### Finding a crystal with the required bulk modulus among crystals of space group P2_1/c

Task: among 10 crystals of space group P2_1/c, identify one whose bulk modulus is 232 GPa to within 7 GPa. The bulk modulus is obtained with r2SCAN calculations in the unnamed code, one crystal at a time. Earlier calculations give the volume per atom of each candidate, listed below.

| candidate | volume per atom (Å³) |
|---|---|
| HfSe2 | 23.3 |
| La2YScO6 | 14.3 |
| HgP4 | 21.7 |
| RbCOF3 | 15.5 |
| HfGeO4 | 10.9 |
| CdP4 | 20.7 |
| NiPtAs4 | 17.0 |
| ZrO2 | 11.8 |
| ZnP4 | 18.4 |
| RbSeCF3 | 21.7 |

In earlier results for crystals of space group P2_1/c, the volume per atom and bulk modulus mostly move in opposite directions, a larger volume per atom going with a lower bulk modulus. This shapes the choice.

We begin with HgP4, which gives 44 GPa.

Too low. We therefore take ZrO2, whose volume per atom is smaller (11.8 Å³), and obtain 190 GPa.

Since the value falls short of the target, we choose a smaller volume per atom: HfGeO4 (10.9 Å³), which gives 233 GPa.

This is the crystal we were looking for, so the search ends here.